The question was which of 10 crystals that contain titanium had a phonon-limited resistivity at 300 K of 23.7 μΩ cm, within 1.0 μΩ cm. The phonon-limited resistivity at 300 K was calculated for one candidate at a time with r2SCAN in the unnamed code. For each candidate, the Drude plasma energy from earlier calculations is collected in the table below.

| candidate | Drude plasma energy (eV) |
|---|---|
| TiTaV2Ge2 (P4mm) | 3.523 |
| TiNbSi4 (F222) | 4.248 |
| TiVSi (P4/nmm) | 3.956 |
| Ti3N2 (R-3m) | 2.751 |
| Ti2AlN (R-3m) | 3.761 |
| TiNbRuMo (F-43m) | 5.805 |
| Zr2TiIn (P4/mmm) | 4.190 |
| TiN (rock salt) | 7.859 |
| TiB (Cmcm) | 4.731 |
| TiAlW2 (P4/mmm) | 4.928 |

Earlier results for crystals that contain titanium showed that those with a higher Drude plasma energy mostly had a lower phonon-limited resistivity at 300 K, and this guided the choice of candidates.

The search began with TiB, which gave 15.1 μΩ cm. This was too low, so a crystal with a lower Drude plasma energy was tried next: Ti2AlN, with a Drude plasma energy of 3.761 eV. It gave 22.3 μΩ cm. A straight line through the last two results placed the target at a Drude plasma energy of about 3.572 eV. Of the remaining candidates, TiTaV2Ge2 came nearest, with 3.523 eV, and gave 24.3 μΩ cm. It was thus the crystal the search had aimed at, and no further candidates were examined.